# Dependence of the volume per atom of Si7Ge (C2/m) on biaxial strain in the (010) plane

The aim is to find the biaxial strain in the (010) plane at which Si7Ge (C2/m) has a volume per atom of 20.332 Å³ within 0.040 Å³, using Tersoff calculations in LAMMPS. Runs are available only at -1.5, -0.75, 0, +0.75 and +1.5 %.

Run 1 at +1.5 %: 20.759 Å³. The current value is too high, and stretching a crystal usually gives it more volume. This points to +0.75 % as the next setting. It gives 20.548 Å³.

A linear estimate from the last two runs puts the target near -0.02 %. The closest setting available is 0 %, and it yields 20.335 Å³. This meets the target of 20.332 Å³ within the allowed deviation. No further runs are needed.

The following table gives every run in the sequence in which it was carried out.

<table>
<tr><th>strain (%)</th><th>volume per atom (Å³)</th></tr>
<tr><td>1.5</td><td>20.759</td></tr>
<tr><td>0.75</td><td>20.548</td></tr>
<tr><td>0</td><td>20.335</td></tr>
</table>